We want to find the strain along [010] under uniaxial stress at which FeCuPt2 (Pmmm) has a transverse strain of 0.86 %, give or take 0.08 %. To find it, we run PBEsol calculations in GPAW. The available settings are limited to -2, -1, +1 and +2 %.

Starting at +2 %, the result is −0.73 %. Our current value is too low, and a crystal that is stretched in one direction usually shrinks across it. The search therefore moves to +1 %, which gives −0.37 %.

A linear estimate from the last two runs points to about −2.4 %. The nearest setting we can use is −2 %, and it gives 0.82 %. The result falls within the tolerance, so the search is finished after three runs.